Our aim is a crystal with a formation energy of -0.298 eV/atom, within 0.020 eV/atom, among 10 crystals that contain nickel. We calculate candidates one after the other with PBE in VASP.

The following table collects the mean nearest-neighbour distance of the candidates from earlier calculations.

| candidate | structure | mean nearest-neighbour distance (Å) |
|---|---|---|
| NiPtSn2 | P-3m1 | 2.655 |
| Fe4NiPtIr2 | C2/m | 2.597 |
| CoNi2Sn | F-43m | 2.572 |
| Ni4SbAsP2S4 | P1 | 2.269 |
| VCoNiRuSi8 | Cm | 2.337 |
| Zr2GaNi8Ag | R3m | 2.531 |
| Ni3PdSi4 | Pm | 2.322 |
| NiW3 | Cu3Au type | 2.761 |
| Fe4Ni3 | C2/m | 2.438 |
| SrNiSO | Pmmm | 2.257 |

The choice follows a trend from earlier results for crystals that contain nickel: where the mean nearest-neighbour distance is larger, the formation energy is mostly higher.

We start with CoNi2Sn, which gives -0.015 eV/atom. The last value lies above the target, so the next candidate needs a smaller mean nearest-neighbour distance. We choose Fe4Ni3 (2.438 Å), which gives 0.017 eV/atom. For Fe4Ni3, the value moves the wrong way despite its mean nearest-neighbour distance. So mean nearest-neighbour distance is not the only factor, and the search continues. We are above the target and move to a smaller mean nearest-neighbour distance: Ni4SbAsP2S4, at 2.269 Å, yields -0.314 eV/atom. The result identifies this crystal as the one sought, which completes the search.